We determine the pressure for which the minimum direct gap of NaTaO3 (Pnma) equals 2.80 eV within 0.01 eV, and we do so by running PBEsol calculations in VASP 6.6.1. We can only run the calculations at 0, 2, 4, 6 and 8 GPa.

We start at 0 GPa and obtain 2.65 eV. I start at one end of the range, and the result falls short. This leaves settings on one side only. With 2 GPa, the value becomes 2.72 eV.

From a linear estimate based on the last two runs, we expect the target near 4.3 GPa. We run at 4 GPa, the closest available setting, and obtain 2.80 eV. This meets the target of 2.80 eV within the tolerance, and the search finishes after three runs.